This example asks at which biaxial strain in the (0001) plane the band gap of Ba2CuO2F (R-3m) equals 2.188 eV, to within 0.007 eV. We answer it by calculations in VASP 6.6.1 with AM05. Before these calculations, the structures had been relaxed with another method, r2SCAN. Calculations are available only at the following settings: -1, 0, +1 and +2 %.

We start at 0 % and obtain 2.306 eV. Too high, then. One result alone does not show the direction, so the next run is at -1 %. The result is 2.326 eV. This takes us further from the target. A run on the other side, at +1 %, gives 2.245 eV. Taking the last two runs and joining them with a straight line, we expect the target at roughly +2.4 %. The closest available setting, +2 %, gives 2.192 eV. The result lies within the tolerance, so no further runs are needed.